We want to find the strain along [001] under uniaxial stress at which ZrN (rock salt) has a Fermi velocity of 9.970 ×10⁵ m/s, to within 0.003 ×10⁵ m/s. The calculations use revPBE in Quantum ESPRESSO. Calculations can be done at -0.75, 0, +0.75 and +1.5 % and at no other settings.

The first run, at 0 %, gives 9.964 ×10⁵ m/s. Too low so far. A second run at −0.75 %, to learn the direction, gives 9.980 ×10⁵ m/s. The target of 9.970 ×10⁵ m/s lies between the results for −0.75 % and 0 %, but neither is within the tolerance. The closest is 0 %, with 9.964 ×10⁵ m/s. A straight line between the two results would reach the target at about −0.28 %.